This page tracks a search through 10 crystals that contain nitrogen for a band gap of 0.320 eV within 0.070 eV, with each candidate calculated separately in PySCF 2.15.1 at the PBEsol level. The geometries were taken from an earlier relaxation with r2SCAN. The mean atomic mass is already known for every candidate and is listed below.

```
candidate	structure	mean atomic mass (u)
H4NF	P6_3mc	6
In3P2N	P3m1	70
GaN	rock salt	42
GaIn5N6	P31m	61
TaV5N6	P-62m	43
Zr2TiZn3N6	P31m	43
MoN	P6_3/mmc	55
YSc4GaN6	P2/m	35
InBN2	P-4m2	38
YAlIn2N4	Pmm2	50
```

Among crystals that contain nitrogen, a higher mean atomic mass has mostly gone together with a smaller band gap in earlier results. We use this to choose the next candidate.

1. The first candidate is GaIn5N6, and its band gap comes out as 0.000 eV.
2. Below target. The next choice is MoN, with a lower mean atomic mass of 55 u. Its result is 0.000 eV.
3. Because the result is too low, we choose YAlIn2N4 next, whose mean atomic mass of 50 u is lower. Its value is 0.200 eV.
4. Below target. A candidate with a lower mean atomic mass is taken: TaV5N6, mean atomic mass = 43 u, giving 0.000 eV.
5. For TaV5N6 the result went away from the target despite its mean atomic mass, a reminder that the rule of thumb is only rough. The search continues. Because the result is too low, we choose GaN next, whose mean atomic mass of 42 u is lower. Its value is 0.365 eV.

Since the result agrees with the target value, 0.320 eV, within the tolerance, this is the crystal we wanted.